The aim is to find the pressure that brings the lattice parameter c of AlGaCO (P3m1) to 5.000 Å, within a tolerance of 0.010 Å. The calculations are carried out with PBEsol in VASP 6.6.1. Only the settings 0, 5, 10, 15 and 20 GPa were available for the calculations.

A first calculation was made at 0 GPa. It gave 5.092 Å. The present result is too high, and because pressure usually shortens the lattice parameters, the appropriate side of the range is clear. The next run, at 10 GPa, returned 4.966 Å. A linear estimate from the last two results places the target near 7.3 GPa. The run at 5 GPa, the closest setting available, gave 5.027 Å. The target of 5.000 Å is bracketed by the results for 5 GPa and 10 GPa, which are neighbours among the available settings. Both miss the tolerance, so no setting is accepted. The result for 5 GPa is the closest, at 5.027 Å. By linear interpolation the target would be reached at about 7.2 GPa.